# Searching crystals that contain vanadium for a target formation energy

This section identifies which of 10 crystals that contain vanadium has a formation energy of -0.6666 eV/atom, within 0.0200 eV/atom. We calculated candidates one by one with SevenNet-0 in SevenNet 0.13.0. The table lists the mean atomic mass of each candidate, which was already known.

| candidate | mean atomic mass (u) |
|---|---|
| HfV3CN3 (P4mm) | 48.2 |
| VMnSb2 (P-3m1) | 87.4 |
| VB2 (P6_3/mmc) | 24.2 |
| VAs (NiAs type) | 62.9 |
| VFe2Sn (Heusler) | 70.3 |
| TiVCo2 (Pmm2) | 54.2 |
| TaNbV4 (F-43m) | 79.6 |
| ZrVMn (Imma) | 65.7 |
| Ta2V2Si4As3P (I4mm) | 69.3 |
| V4AsC2Cl (P-6m2) | 42.3 |

The choice of candidates followed a trend from earlier results for crystals that contain vanadium. In these, the mean atomic mass and the formation energy mostly rise together.

TiVCo2 was calculated first. It gives -0.2865 eV/atom. The value is too high. The next candidate, VB2, has a lower mean atomic mass of 24.2 u and gives -0.6630 eV/atom. This is the crystal that was sought.